Which of 13 crystals of space group Pmm2 has a minimum direct gap of 2.257 eV, within 0.050 eV? Runs with rVV10 in the unnamed code test one candidate at a time.

For each candidate, earlier calculations provide the formation energy. These values are listed below.

```json
[
  {"candidate": "AlGaB2N4", "formation energy (eV/atom)": -0.69},
  {"candidate": "GaB3As2N2", "formation energy (eV/atom)": 0.14},
  {"candidate": "HfSi2GeO8", "formation energy (eV/atom)": -2.37},
  {"candidate": "AlGaS2Br2", "formation energy (eV/atom)": -1.02},
  {"candidate": "NbSn2BiO6", "formation energy (eV/atom)": -1.79},
  {"candidate": "ScTaPb2O6", "formation energy (eV/atom)": -2.55},
  {"candidate": "Ca2TaBiO6", "formation energy (eV/atom)": -2.56},
  {"candidate": "LaNbPb2O6", "formation energy (eV/atom)": -2.36},
  {"candidate": "Ba2TaBiO6", "formation energy (eV/atom)": -2.64},
  {"candidate": "AlGa2BP4", "formation energy (eV/atom)": 0.13},
  {"candidate": "Sr2NbBiO6", "formation energy (eV/atom)": -2.56},
  {"candidate": "TaPb2BiO6", "formation energy (eV/atom)": -1.86},
  {"candidate": "LaTaPb2O6", "formation energy (eV/atom)": -2.41}
]
```

Guide for the search: in earlier results for crystals of space group Pmm2, the minimum direct gap is mostly smaller where the formation energy is higher.

1. The first candidate, LaNbPb2O6, gives 1.899 eV.
2. The last result is too low, so the search moves to a lower formation energy. Ba2TaBiO6 (-2.64 eV/atom) gives 2.283 eV.

The run for Ba2TaBiO6 gives 2.283 eV. The target is met. Total: two runs.